### Target band gap among crystals that contain bismuth

A crystal with a band gap of 0.884 eV, within 0.080 eV, is sought among 11 crystals that contain bismuth. One candidate at a time is calculated with PBE+D3(BJ) in CP2K.

For all candidates, the mean atomic mass is known in advance, as listed below.

| candidate | structure | mean atomic mass (u) |
|---|---|---|
| Bi2SO2 | I4/mmm | 96.4 |
| InBi | zinc blende | 161.9 |
| Bi4Sb2Te9 | C2/m | 148.5 |
| LiBiI4 | C2/m | 120.6 |
| Cs3BiCl6 | Fm-3m | 82.0 |
| LuBiS2O | P4/nmm | 92.8 |
| CaBiS2F | P4/nmm | 66.4 |
| AlInBi2 | P-4m2 | 139.9 |
| Cd2BiCl | R3m | 117.3 |
| InBi2SbTe6 | R3m | 142.0 |
| Cs2TlBiBr6 | Fm-3m | 115.9 |

Earlier results are available for crystals that contain bismuth. They show that the band gap mostly falls as the mean atomic mass rises, so a higher mean atomic mass points to a smaller band gap. This guides the selection.

The search starts with Cd2BiCl, which gives 0.000 eV.

Since the value is too low, Bi2SO2 is taken next for its lower mean atomic mass of 96.4 u. The result is 0.741 eV.

A straight line through the last two results puts the target at a mean atomic mass of about 92.4 u. Of the remaining candidates, LuBiS2O comes nearest, with 92.8 u. It gives 0.861 eV.

The crystal therefore meets the target. No further candidates were examined.